The aim of this numerical experiment is to find, among 10 crystals of three elements, one whose band gap is 0.78 eV within 0.10 eV. The band gap is calculated with LAK in VASP, one candidate at a time. All calculations start from crystal structures that had been relaxed beforehand with HSE06.

Already available for every candidate is the mean atomic mass, listed in the following table.

```
candidate          mean atomic mass (u)
SiPb6O8 (F-43m)                    93.3
Ag2SiSe3 (Cmc2_1)                  80.1
Lu2GeTe (I-42d)                   137.5
ZrSnO4 (I4_1md)                    45.7
Ga2In3P5 (I-4m2)                   63.9
CuBiS2 (I-42d)                     84.2
Ti3SiO8 (P3m1)                     25.0
BiVO4 (I4_1/amd)                   54.0
ScCuS2 (I-42d)                     43.2
Hf2CN4 (P-3m1)                     60.7
```

For crystals of three elements, earlier results indicate that a higher mean atomic mass mostly comes with a smaller band gap, so the next candidate is picked accordingly.

We begin with Hf2CN4, and the calculation gives 3.05 eV. The result is above the target, so we continue with Lu2GeTe, a candidate with a higher mean atomic mass (137.5 u), and obtain 0.81 eV. That agrees with the target of 0.78 eV closely enough, so this is the crystal in question, and the search stops.